At which pressure does the lattice parameter a of AlGa (P4/mmm) reach 2.867 Å, within 0.005 Å? We answer this with calculations using PBE in VASP. Runs are available at 0, 2, 4, 6 and 8 GPa and at no other settings.

The first run, at 0 GPa, gives 2.970 Å. A value that is too high can be corrected with some basic physics: pressure usually shortens the lattice parameters. So we move to 2 GPa. This gives 2.940 Å. A linear estimate from the last two runs points to about 6.9 GPa. The nearest setting available is 6 GPa, and there the result is 2.890 Å. The straight line through our last two points crosses the target near 7.8 GPa. Running at 8 GPa, the closest setting, gives 2.869 Å. We are now close enough to the target of 2.867 Å, and the search is complete after four runs.